This memo describes a search among 8 crystals of space group C2/m that contain oxygen for one with a mean nearest-neighbour distance of 2.1035 Å, within 0.0200 Å. Candidates are calculated one by one with SevenNet-0+D3(BJ) in SevenNet 0.13.0.

The table below lists the known mean atomic mass for each candidate.

| candidate | mean atomic mass (u) |
|---|---|
| Sr2TaGaO6 | 52.2 |
| Si6GeSnO16 | 25.7 |
| TaGaO4 | 52.4 |
| TiO2 | 26.6 |
| Ba2TaBiO6 | 76.1 |
| ZrHfTi2O8 | 41.1 |
| Sb2Te2O | 102.9 |
| Mg2As2O7 | 28.2 |

Previous results for crystals of space group C2/m that contain oxygen suggest that a higher mean atomic mass is mostly accompanied by a larger mean nearest-neighbour distance. The next candidate is chosen on this basis. For Si6GeSnO16, the first candidate, the calculated mean nearest-neighbour distance is 1.7966 Å. To raise the result, the next crystal has a higher mean atomic mass: Sr2TaGaO6, at 52.2 u. Its calculation gives 2.1030 Å. This crystal matches the target of 2.1035 Å within the tolerance. The search ends after two runs.